## Search of crystals of two elements for a specified value of Debye temperature

Calculations with PBE in SIESTA are carried out on 12 crystals of two elements, one at a time, to find one with a Debye temperature of 386.8 K, within 20.0 K.

The table below gives the known mean atomic mass of every candidate.

```
candidate     structure  mean atomic mass (u)
ZrP           rock salt                    61
Mg2Pt      antifluorite                    81
AlRu          CsCl type                    64
ZrH2             I4/mmm                    31
ZrN           NiAs type                    53
Ga2Pt      antifluorite                   112
Li3As          P6_3/mmc                    24
LaH2           fluorite                    47
TiH2             I4/mmm                    17
BaCa3             Fm-3m                    64
GaN           rock salt                    42
Cd3Ni        Cu3Au type                    99
```

The selection of candidates is guided by earlier results for crystals of two elements, in which a higher mean atomic mass mostly goes with a lower Debye temperature. Starting with Li3As, the result obtained is 468.9 K. This is too high, so a crystal with a higher mean atomic mass is chosen next: ZrH2, with a mean atomic mass of 31 u. It gives 376.0 K. This is the crystal that was sought, and the search concludes here.